## Finding the pressure that gives Au2S (Pn-3m) a chosen density

The aim is to find the pressure at which the density of Au2S (Pn-3m) reaches 10.4 g/cm³, within 0.1 g/cm³. Calculations with PBEsol in Quantum ESPRESSO 7.5 answer this. Only the settings 0, 1, 2 and 4 GPa are accessible in the calculations.

The initial setting is 0 GPa. It gives 9.9 g/cm³. The last result was too low. The correction follows from the fact that pressure raises the density. The next run was made at 2 GPa. This gave 10.1 g/cm³.

A linear estimate from the last two results points to about 5.0 GPa. The run at 4 GPa, the closest available setting, gives 10.3 g/cm³. The result meets the target of 10.4 g/cm³ within the tolerance. No further run is needed, and the search ends after three runs.

For reference, the following table gathers the runs in their original order.

\begin{tabular}{lr}
\hline
pressure (GPa) & density (g/cm³) \\
\hline
0 & 9.9 \\
2 & 10.1 \\
4 & 10.3 \\
\hline
\end{tabular}